The question here is which of 13 crystals that contain selenium has an effective electron mass of 0.211 mₑ, within 0.010 mₑ. The effective electron mass is calculated for one candidate at a time with PBE in CP2K 2026.2. From earlier calculations, the minimum direct gap is available for every candidate. These values appear in the table that follows.

```
candidate,structure,minimum direct gap (eV)
ScAlGa2Se6,R3,0.6
Hf4SeS7,R3m,0.6
Ge3TeSeS,Cm,0.6
Zn3Hg2SeS4,Imm2,0.4
Cd3PbSe2S2,Pm,1.3
Pb2SeS,Pmm2,0.5
ZnCdSe2,P3m1,0.6
Mg4Te2SeS,P4/mmm,1.0
Cd8Te3Se2S3,Pm,0.3
Zn2Pb3Se2S3,Cm,1.3
Zn6TeSe5,P3m1,0.4
Si3GeP4SeO,P1,1.2
MgCd2Se2S,P-3m1,0.9
```

Among crystals that contain selenium, a larger minimum direct gap has mostly gone with a larger effective electron mass in earlier results, and the choice of candidates follows this.

First, Zn3Hg2SeS4 is calculated, giving an effective electron mass of 0.063 mₑ. Since the value is too low, a crystal with a larger minimum direct gap is chosen next. This is MgCd2Se2S, with 0.9 eV, and it gives 0.216 mₑ. The tolerance is satisfied, which identifies this crystal as the one the search was looking for.